### Reaching a target density in LaYSc2O6 (I-42m) by varying the biaxial strain in the (110) plane

The task is to find the biaxial strain in the (110) plane that brings the density of LaYSc2O6 (I-42m) to 5.566 g/cm³, within 0.005 g/cm³. Each run is an LDA calculation in CP2K. Runs are available only at 0, +0.5, +1 and +1.5 %.

We begin at 0 %. The result is 5.632 g/cm³.

So far the value is too high. We know that stretching a crystal usually lowers its density. The search therefore moves to +1 %. The result is 5.566 g/cm³.

This falls within the tolerance. No further runs are needed.